### Si5SnC6 (P3m1): finding the right biaxial strain in the (0001) plane for a target mean nearest-neighbour distance

What biaxial strain in the (0001) plane puts the mean nearest-neighbour distance of Si5SnC6 (P3m1) at 1.922 Å? Within 0.001 Å is good enough. We try settings one by one with GFN1-xTB in tblite 0.8.0. The choices are -2.4, -1.6, -0.8 and 0 %. Those are the only settings we can run.

Start with 0 %. It comes out at 1.936 Å.

Our value is too high. Because stretching a crystal usually moves its atoms apart, the next step is -0.8 %. It gives 1.930 Å.

A linear estimate from the last two runs says about -1.87 %. Closest available is -1.6 %. It gives 1.922 Å.

That is inside the tolerance. We end the search after three runs.